The question addressed here is which of 8 films that contain silicon reaches an electron affinity of 4.91 eV, with a tolerance of 0.05 eV. It is answered by calculating the electron affinity with LDA in GPAW 26.7.0, candidate by candidate.

Previous calculations give the following values of the band gap for the candidates.

| candidate | crystal structure | film | band gap (eV) |
|---|---|---|---|
| Si3Ge(100) | C2/m | 18.9 Å, H-capped | 0.662 |
| Sc2Si2O7(110) | C2/m | 10.1 Å | 4.272 |
| Si15As2N18(0001) | – | 7 Å, As at the surface | 1.177 |
| Si3N4(0001) | P6_3/m | 7.2 Å | 1.850 |
| SiGe3(11-20) | R3m | 11.8 Å, H-capped | 0.822 |
| SiC(10-10) | P6_3mc | 8.0 Å, H-capped | 2.680 |
| Ag2HgSiTe4(100) | I-42m | 9.3 Å | 0.411 |
| SiGe2Sn(11-20) | P3m1 | 4.1 Å, H-capped | 2.480 |

The search is guided by earlier results for films that contain silicon: in these, a larger band gap is mostly accompanied by a smaller electron affinity.

The initial calculation, for SiC(10-10), returns 2.50 eV.

With the value too low, Ag2HgSiTe4(100) is chosen next for its smaller band gap of 0.411 eV. The calculation returns 4.94 eV.

The result is within the tolerance, and the search ends with this crystal.